Progress report: biaxial strain in the (001) plane and the strain normal to the plane of Ti2N (I4_1/amd)

The aim of this search is the biaxial strain in the (001) plane that brings the strain normal to the plane of Ti2N (I4_1/amd) to -2.7 % within 0.2 %. All runs use PET-OMAD-S in UPET. Runs are possible only at -3, -1.5, +1.5 and +3 %, so the answer has to come from these settings.

My first calculation was at +1.5 %. The result is -1.2 %. The value so far was too high. Since a crystal that is stretched in a plane usually gets thinner across it, I moved to +3 %, on the side this points to, and obtained -2.7 %. This meets the target within the tolerance, so I concluded the search after two runs.